**CsCdIF2 (Pmmm): volume per atom against biaxial strain in the (001) plane**

For CsCdIF2 (Pmmm), the volume per atom depends on the biaxial strain in the (001) plane. Using PET-OMat-S in UPET, we search for the biaxial strain in the (001) plane that gives 28.06 Å³, within 0.03 Å³. Consider only -1, -0.5, 0, +0.5 and +1 %, since runs at any other setting are not possible here.

The first run, at 0 %, gives 27.89 Å³. The value so far is too low. Since stretching a crystal usually gives it more volume, the next setting is +0.5 %. It gives 28.05 Å³. The value is accepted. In total, two runs were made.